# A search among crystals that contain strontium for a given mean nearest-neighbour distance

Among 12 crystals that contain strontium, a crystal with a mean nearest-neighbour distance of 2.282 Å, within 0.010 Å, is sought. Each candidate is calculated in turn with SevenNet-l3i5 using SevenNet.

The mean atomic mass of each candidate is already known and is listed below.

```json
[
  {"candidate": "SrCu3Ru4O12 (Im-3)", "mean atomic mass (u)": 44},
  {"candidate": "BaSrTiSnO6 (F-43m)", "mean atomic mass (u)": 49},
  {"candidate": "SrCaTi2O6 (P4mm)", "mean atomic mass (u)": 32},
  {"candidate": "BaSrZrPbO6 (F-43m)", "mean atomic mass (u)": 62},
  {"candidate": "Sr2FeH6 (Fm-3m)", "mean atomic mass (u)": 26},
  {"candidate": "Ba2SrHfTi2O9 (P3m1)", "mean atomic mass (u)": 52},
  {"candidate": "SrNbO3 (cubic perovskite)", "mean atomic mass (u)": 46},
  {"candidate": "BaSrHfSnO6 (P4/n)", "mean atomic mass (u)": 62},
  {"candidate": "SrCePdO4 (I4mm)", "mean atomic mass (u)": 57},
  {"candidate": "Sr4Sb2O (I4/mmm)", "mean atomic mass (u)": 87},
  {"candidate": "Sr3Ru2O7 (I4/mmm)", "mean atomic mass (u)": 48},
  {"candidate": "SrEuTi2O6 (Fm-3m)", "mean atomic mass (u)": 43}
]
```

The choice of candidates follows a trend seen in earlier results for crystals that contain strontium, where a higher mean atomic mass mostly goes with a larger mean nearest-neighbour distance.

Candidate 1 is SrCaTi2O6, and the result is 2.034 Å.

The result is too low. The next candidate, BaSrTiSnO6, has a higher mean atomic mass (49 u) and gives 2.174 Å.

This is below the target, so the next candidate has a higher mean atomic mass: SrCePdO4, with a mean atomic mass of 57 u. It gives 2.132 Å.

For SrCePdO4, the result departed from the target, in contrast to the expected trend. This shows that the mean atomic mass alone does not decide the result. The search continues. With the result too low, the search turns to a higher mean atomic mass. BaSrZrPbO6, with 62 u, gives 2.288 Å.

This crystal therefore meets the criterion, and the search stops after four runs.